For AlNiCu3 (Cm), I look for the share of Cu replaced by Ag that brings the maximum atomic spin moment to 0.36 μB, with a tolerance of 0.01 μB. Each run is a WC calculation in SIESTA. For this question, I am limited to 0, 33.3, 50 and 83.3 %.

A run at 0 % comes first, and it yields 0.15 μB.

The first run sat at one end of the available settings and fell short. That leaves me settings on one side only. The next is 33.3 %, and it gives 0.21 μB.

The direction was right and the step too small. At 83.3 %, further on, the value is 0.36 μB.

The result is close enough to the target, so I end the search after three runs.